The mean nearest-neighbour distance of GeSnO4 (Pmn2_1) as a function of biaxial strain in the (010) plane

Using PET-OMat-S in UPET 0.3.1, we search for the biaxial strain in the (010) plane at which GeSnO4 (Pmn2_1) has a mean nearest-neighbour distance of 1.9598 Å, to within 0.0006 Å. Calculations are available only at -1, 0, +1 and +2 %.

We begin at 0 %, which gives 1.9643 Å. It is known that stretching a crystal usually moves its atoms apart. As the result was too high, the search moved to -1 % and obtained 1.9601 Å. The result meets the target of 1.9598 Å within the tolerance, ending the search after two runs.